Screening crystals that contain phosphorus for a target mean nearest-neighbour distance

Calculations with GFN1-xTB in tblite 0.8.0 are carried out on 11 crystals that contain phosphorus, one at a time, to find one with a mean nearest-neighbour distance of 2.43 Å, within 0.01 Å.

The known values of mean atomic mass for the candidates are given below.

| candidate | mean atomic mass (u) |
|---|---|
| GaInAsP (C2) | 72.61 |
| Al3AsP2 (Cc) | 36.30 |
| Ga5AsP4 (I-4m2) | 54.74 |
| In5As4P (Cm) | 90.48 |
| AlGa3SbP3 (P3m1) | 56.35 |
| Ga2AsP (C2) | 61.34 |
| Al6GaP7 (Cm) | 32.03 |
| Al5GaP6 (Cm) | 32.54 |
| Al5InP6 (P31m) | 36.30 |
| B4SbAs2P (P-42m) | 43.23 |
| Ga3In2P5 (R3m) | 59.37 |

In earlier results for crystals that contain phosphorus, those with a higher mean atomic mass have mostly shown a larger mean nearest-neighbour distance. The search makes use of this relation when selecting candidates.

Starting with B4SbAs2P, the result obtained is 2.04 Å.

As the result is too low, a candidate with a higher mean atomic mass is taken next. For GaInAsP (72.61 u), the calculation gives 2.46 Å.

Being above the target, this result points to a crystal with a lower mean atomic mass. Ga3In2P5, whose mean atomic mass is 59.37 u, gives 2.45 Å.

As the result is too high, a candidate with a lower mean atomic mass is taken next. For AlGa3SbP3 (56.35 u), the calculation gives 2.43 Å.

This crystal is therefore the one sought, and the search ends after four runs.